Target: an effective hole mass of 1.80 mₑ, with a tolerance of 0.05 mₑ, from a pool of 8 crystals of space group C2 that contain oxygen. We calculate candidates one by one with r2SCAN in the unnamed code. The crystal structures were relaxed beforehand with PBEsol, a different method from the one used here.

For each candidate, the band gap is already known from earlier calculations, as listed here.

| candidate | band gap (eV) |
|---|---|
| Sn3CO8 | 1.695 |
| Y2TaNbO8 | 4.120 |
| LiAsP3HO10 | 5.011 |
| SiGe3O8 | 4.453 |
| Ge2CO6 | 4.396 |
| V2ZnO6 | 2.859 |
| SiC3O8 | 7.559 |
| SiSn3O8 | 1.939 |

Earlier results for crystals of space group C2 that contain oxygen show that those with a larger band gap mostly have a smaller effective hole mass. We use this to choose the next candidate. The first calculation, for V2ZnO6, gives an effective hole mass of 2.48 mₑ. Above the target, so a larger band gap is next: SiGe3O8 with 4.453 eV. Result: 2.78 mₑ. Against the rule of thumb, SiGe3O8 landed further from the target. The band gap clearly is not the whole story, so we keep going. Since that is too high, we choose SiC3O8, with a larger band gap of 7.559 eV, and obtain 1.81 mₑ. So this crystal is the one we were looking for.